### Effective electron mass across crystals that contain scandium: searching for a target value

The question is which of 10 crystals that contain scandium has an effective electron mass of 0.53 mₑ, within 0.02 mₑ. The effective electron mass is calculated with PBE in SIESTA, one candidate at a time.

Earlier calculations give the following minimum direct gaps for the candidates:

```
candidate	minimum direct gap (eV)
CaSc2SnO6 (R-3)	3.687
ScGaBN3 (P3m1)	2.346
ScAlIn2O6 (R3)	2.256
LuMgScO4 (I4mm)	3.019
Sc2SO2 (I4/mmm)	2.248
Sc3In2N5 (I4/mmm)	0.381
ScIn3N4 (Cm)	0.689
LaScAl2O6 (P4/mmm)	2.488
Sc2Al2InN5 (R-3m)	2.371
Y2Sc3In2N7 (Imm2)	0.966
```

Earlier results for crystals that contain scandium show that those with a larger minimum direct gap mostly have a larger effective electron mass. That is a useful guide when choosing the next candidate. For LuMgScO4, the first one tried, the effective electron mass is 0.81 mₑ. The result is above the target, so I moved to a crystal with a smaller minimum direct gap, namely LaScAl2O6 (2.488 eV). That gives 0.80 mₑ. To bring the value down, the next candidate needs a smaller minimum direct gap. That is ScAlIn2O6, with 2.256 eV, which gives 0.31 mₑ. Drawing a straight line through the last two points, the target sits near a minimum direct gap of 2.360 eV. The closest remaining crystal is Sc2Al2InN5, at 2.371 eV, which gives 0.54 mₑ. So this crystal is the one, found after four runs.